One by one, 9 crystals of space group Pnma can be calculated with PBEsol in Quantum ESPRESSO. The question is which of them has a mean nearest-neighbour distance of 2.89 Å, within 0.04 Å. The following table lists the known mean atomic mass of each candidate.

```
candidate,mean atomic mass (u)
VPtSi,91.37
MoGe2,80.40
PdGe,89.53
CaHfTe3,120.27
Al2GeO5,25.82
Y3Ru,91.95
SrF2,41.87
LiFeAsO4,28.81
In2SnO5,53.54
```

A pattern from earlier results for crystals of space group Pnma helps here: those whose mean atomic mass is higher mostly have a mean nearest-neighbour distance that is larger.

For MoGe2, the first candidate, the result is 2.58 Å.

The value is below the target, so the next choice is Y3Ru, with a higher mean atomic mass of 91.95 u, and it gives 2.75 Å.

That is too low, so the next candidate should have a higher mean atomic mass: CaHfTe3, at 120.27 u. It gives 2.90 Å.

This is the crystal the search was looking for, found after three runs.